# Finding the biaxial strain in the (0001) plane that gives Sn2TeSeS2 (P3m1) the right volume per atom

Calculations with PBE+D3(BJ) in VASP are used to track down the biaxial strain in the (0001) plane at which the volume per atom of Sn2TeSeS2 (P3m1) comes to 25.006 Å³, allowing a margin of 0.060 Å³. Because runs can only be performed at -2, -1, 0, +1 and +2 %, the question comes down to choosing among these settings.

The search begins at 0 %, where the result is 25.288 Å³. It is known that stretching a crystal usually gives it more volume. Since the value found so far is too high, the search shifts accordingly to -2 %, where the result is 24.677 Å³. On a linear estimate, the target lies at about -0.9 %. The nearest setting that can be used is -1 %, and it gives 24.993 Å³. The result sits close enough to the target to count as a hit, and the search finishes after three runs.

Gathered in one place, the runs look like this, listed from first to last.

<table>
<tr><th>strain (%)</th><th>volume per atom (Å³)</th></tr>
<tr><td>0</td><td>25.288</td></tr>
<tr><td>-2</td><td>24.677</td></tr>
<tr><td>-1</td><td>24.993</td></tr>
</table>